For B2PN (Amm2), the pressure is varied until the band gap equals 1.06 eV within 0.01 eV. All runs use r2SCAN+D3(BJ) in the unnamed plane-wave code. No settings other than 0, 1, 2 and 3 GPa are available for runs.

A first run at 0 GPa gives 1.13 eV.

An extreme setting was used first and produced a result above the target. Only one side of the range is left to search. 1 GPa gave 1.06 eV.

The target is reached within the tolerance, and the search is stopped.